## Selecting films that contain cadmium by electron affinity

This entry seeks, among 9 films that contain cadmium, one with an electron affinity of 3.571 eV, within 0.030 eV. The electron affinity is calculated for one candidate at a time with r2SCAN in the unnamed plane-wave code. Earlier calculations give the mean nearest-neighbour distance of each candidate, as listed below.

<table>
<tr><th>candidate</th><th>crystal structure</th><th>film</th><th>mean nearest-neighbour distance (Å)</th></tr>
<tr><td>CdO(10-10)</td><td>wurtzite</td><td>6.3 Å</td><td>2.10</td></tr>
<tr><td>MgZn3Cd2O6(10-10)</td><td>P31m</td><td>10.2 Å</td><td>1.96</td></tr>
<tr><td>Cd4PbS5(010)</td><td>C2/m</td><td>3.9 Å</td><td>2.50</td></tr>
<tr><td>CdGeAs2(110)</td><td>I-42d</td><td>4.2 Å</td><td>2.41</td></tr>
<tr><td>ZnCd2Se2S(100)</td><td>I-4m2</td><td>8.4 Å</td><td>2.46</td></tr>
<tr><td>MgCdO2(10-10)</td><td>R-3m</td><td>3.6 Å</td><td>2.08</td></tr>
<tr><td>Cs4CdAsP(11-20)</td><td>R3m</td><td>6.2 Å</td><td>3.06</td></tr>
<tr><td>Zn2Cd2SeS3(11-20)</td><td>R3m</td><td>10.0 Å</td><td>2.39</td></tr>
<tr><td>Mg2CdHgTe4(11-20)</td><td>P3m1</td><td>6.9 Å</td><td>2.76</td></tr>
</table>

Within films that contain cadmium, earlier results link a larger mean nearest-neighbour distance to a smaller electron affinity in most cases, which guides the choice of candidates.

MgZn3Cd2O6(10-10) comes first. Its electron affinity is 4.352 eV. Too high a value calls for a larger mean nearest-neighbour distance. The candidate CdO(10-10), with 2.10 Å, is calculated next and gives 5.159 eV. Against expectation, the result for CdO(10-10) moves away from the target, so mean nearest-neighbour distance is not the only influence. With the result too high, Cd4PbS5(010) is chosen for its larger mean nearest-neighbour distance of 2.50 Å. It returns 3.569 eV. This crystal matches the target of 3.571 eV and is the one that was looked for. The search ends after three runs.